Take 12 crystals of space group Imm2 that contain nitrogen. We look for a maximum zone-centre phonon frequency without LO shift of 618.3 cm⁻¹, with a tolerance of 30.0 cm⁻¹. We calculate one crystal after another with PBEsol in VASP. First, the known values. Earlier calculations give each candidate's volume per atom, as listed here.

| candidate | volume per atom (Å³) |
|---|---|
| GaB2N3 | 7.405 |
| YScInN3 | 12.720 |
| Al2InP2N | 18.181 |
| AgNO2 | 13.311 |
| Al3AsPN | 17.049 |
| B3P2N | 9.514 |
| Ga2InSbN2 | 16.911 |
| ScAlInN3 | 10.778 |
| Ge2N2O | 13.827 |
| Al2GaP2N | 16.711 |
| LiNO2 | 10.069 |
| AlIn2N3 | 13.612 |

Earlier results for crystals of space group Imm2 that contain nitrogen show a trend. Those with a larger volume per atom mostly have a lower maximum zone-centre phonon frequency without LO shift. We use this to guide the choice.

Take B3P2N first. It gives 972.6 cm⁻¹. The result is too high, so the next volume per atom should be larger. AlIn2N3 has 13.612 Å³. It gives 671.5 cm⁻¹. Fit a line through the two latest results. It suggests a volume per atom of roughly 14.336 Å³. Among the rest, Ge2N2O is closest with 13.827 Å³. That gives 873.7 cm⁻¹. The result for Ge2N2O moved away from the target. That goes against the rule of thumb. So the volume per atom is not all that matters. To bring the value down, Ga2InSbN2 is chosen (volume per atom 16.911 Å³, larger). Result: 635.4 cm⁻¹. This meets 618.3 cm⁻¹ within the tolerance. So the search has found its crystal.